We want to find the biaxial strain in the (001) plane at which the density of ZrHfTiGeO8 (I-4) reaches 6.684 g/cm³, within 0.010 g/cm³. To answer this, we run r2SCAN calculations in VASP. Only the following settings can be computed: 0, +0.8, +1.6 and +2.4 %.

At 0 %, the first calculation yields 6.816 g/cm³. The result is too high. Physics helps with the next choice here: stretching a crystal usually lowers its density. Following this, we move to +0.8 %, which gives 6.753 g/cm³. If we draw a straight line through the last two results, it meets the target near +1.68 %. We therefore run at +1.6 %, the closest available setting, and obtain 6.687 g/cm³. This value is close enough to the target, so the search is finished.